Aim: among 10 crystals of three elements, find one with an onset of strong absorption of 1.9 eV, within 0.2 eV. Candidates are calculated one by one with LAK in VASP.

The table lists the band gap for each candidate, taken from earlier calculations.

| candidate | structure | band gap (eV) |
|---|---|---|
| YCuS2 | P-4m2 | 1.76 |
| CuInS2 | P-4m2 | 0.49 |
| CdGeP2 | I-42d | 1.41 |
| ZnGeO3 | R3c | 2.53 |
| ZnSiO3 | R3c | 4.63 |
| W3MoO12 | I4mm | 0.75 |
| Mg2PN3 | Cmc2_1 | 4.68 |
| MgGeP2 | I-42d | 2.12 |
| Mg4SeO3 | Pm-3m | 4.24 |
| SrTiO3 | cubic perovskite | 2.40 |

Earlier results suggest a rule for crystals of three elements. Those with a larger band gap mostly show a higher onset of strong absorption, and the next candidate is picked accordingly. MgGeP2 is calculated first and gives 2.8 eV. Above the target, so the search moves to a smaller band gap. CdGeP2, with 1.41 eV, gives 2.3 eV. On a linear estimate the target needs a band gap of about 0.84 eV. Among the remaining candidates, W3MoO12 is closest at 0.75 eV. Its result is 2.2 eV. Too high. The next candidate should have a smaller band gap, so CuInS2 (0.49 eV) is tried. It gives 2.0 eV. This is the crystal that was looked for, so the search ends here.